## Protocol: the strain along [001] under uniaxial stress needed for a target band gap of Al2InAs3 (Imm2)

At which strain along [001] under uniaxial stress does the band gap of Al2InAs3 (Imm2) come to 0.985 eV, within 0.007 eV? I settle this with PBEsol calculations in VASP 6.6.1. My calculations are restricted to the settings -1, 0, +1 and +2 %, so I cannot evaluate any value in between.

I start at 0 %. The result is 1.028 eV.

The value is above the target, and one run does not show the direction. A second run at +2 % gives 0.934 eV.

From a straight line through the last two results, I expect the target near +0.9 %. At +1 %, the nearest setting I can use, the result is 0.983 eV.

The result lies within the tolerance. I end the search after three runs.